**Search among indium-doped crystals for a wanted substitution energy**

Target substitution energy 1.43 eV, tolerance 0.20 eV, among 12 indium-doped crystals. Calculations one candidate at a time, MACE-MPA-0 in MACE 0.3.16. Earlier calculations give the following change in volume per atom for the candidates.

```
candidate   crystal structure                                                              defect  change in volume (%)
Si5SnC6                    Cm                                          In-doped, cell of 36 atoms                 2.441
GaN                  wurtzite                                          In-doped, cell of 36 atoms                 1.688
Si5Sn                   I-4m2                                          In-doped, cell of 30 atoms                 0.031
Mg3ZnS4                 P-6m2                                          In-doped, cell of 32 atoms                 1.448
Mg3CdTe3Se               Pmm2                                          In-doped, cell of 32 atoms                 0.613
Si3Ge3N8                  P-6                                          In-doped, cell of 28 atoms                 5.091
HgPd                   P4/mmm                                          In-doped, cell of 32 atoms                -0.007
ZrHf3O8                  Pmm2                                          In-doped, cell of 24 atoms                 2.773
CoSi                    P2_13                                          In-doped, cell of 32 atoms                 3.604
CdCu2SnSe4              I-42m                                          In-doped, cell of 32 atoms                 0.013
Cd2TeS                   P3m1  In-doped, +3% biaxial strain in the (0001) plane, cell of 36 atoms                 0.006
ZnHgTeS                   R3m                                          In-doped, cell of 28 atoms                 0.490
```

For indium-doped crystals, change in volume per atom and substitution energy have mostly risen together in earlier results: a larger change in volume per atom, a higher substitution energy. Candidates are picked accordingly.

1. For In-doped ZnHgTeS, calculated first, the result is -0.57 eV.
2. Being below the target, this result points to a crystal with a larger change in volume per atom. In-doped GaN, whose change in volume per atom is 1.688 %, gives 1.38 eV.

This crystal meets the target within tolerance, found after two runs. End of search.